## A target ionisation energy among films that contain gallium

Using VASP with SCAN, ionisation energy is calculated candidate by candidate to find which of 13 films that contain gallium reaches 5.7 eV within 0.1 eV. Before the present calculations, each structure was relaxed with PBE.

As a starting point, the table below gives the band gap of each candidate from earlier calculations.

| candidate | crystal structure | film | band gap (eV) |
|---|---|---|---|
| AlGa2AsPN(010) | – | 7 Å, As at the surface | 2.0 |
| AlGa2As2P(010) | Imm2 | 4.0 Å | 2.0 |
| GaInN2(11-20) | – | 7 Å, Ga at the surface | 1.0 |
| AlGa2As3(11-20) | P3m1 | 10.2 Å | 1.0 |
| MgAlGaO4(11-20) | R3m | 7.9 Å | 2.8 |
| GaPSe4(100) | I-4 | 12.0 Å | 1.6 |
| Al2Ga3Sb2As3(100) | I-4m2 | 8.4 Å | 0.9 |
| GaIn4As5(100) | Imm2 | 4.3 Å | 1.7 |
| Ga2Ge2O7(001) | C2/c | 13.9 Å | 3.1 |
| Ga5Bi2Sb3(110) | – | 11 Å, Bi at the surface | 0.3 |
| AlGaPN(11-20) | P3m1 | 7.0 Å | 1.8 |
| GaInAsP(11-20) | R3m | 6.2 Å | 0.7 |
| GaInSbAs(11-20) | P3m1 | 8.7 Å | 1.1 |

The choice of candidates relies on a trend from earlier results for films that contain gallium: a larger band gap mostly goes with a higher ionisation energy.

1. The calculation for GaInAsP(11-20) comes first and returns 5.3 eV.
2. Since the value is too low, GaInSbAs(11-20) is tried next, having a larger band gap of 1.1 eV. It yields 5.1 eV.
3. Against expectation, GaInSbAs(11-20) moves the result away from the target, so more than band gap is at work. The search proceeds. A larger band gap is needed, and GaIn4As5(100) (1.7 eV) is calculated next, returning 5.3 eV.
4. Linear estimation from the latest pair suggests a band gap near 2.9 eV, so MgAlGaO4(11-20) (2.8 eV) is next, yielding 6.1 eV.
5. Next is AlGa2AsPN(010), whose band gap of 2.0 eV is smaller. Its result is 5.7 eV.

The target is met by AlGa2AsPN(010), with 5.7 eV, after five runs.